Using PBEsol in Quantum ESPRESSO 7.5, I search for the biaxial strain in the (010) plane that gives ZrTiO4 (Cm) a strain normal to the plane of -0.867 %, with a tolerance of 0.200 %. The workflow only runs at a fixed set of settings, so I can choose among -2.4, -1.2, +1.2 and +2.4 % and no other values.

The run at -2.4 % comes first and gives 1.886 %. At this point the result was too high. It is known that a crystal that is stretched in a plane usually gets thinner across it, so the next run used -1.2 % and gave 0.947 %. The straight line through the last two results crosses the target at about +1.1 %. At the nearest setting, +1.2 %, I get -0.943 %. This result is close enough to the target of -0.867 %, and I end the search after three runs.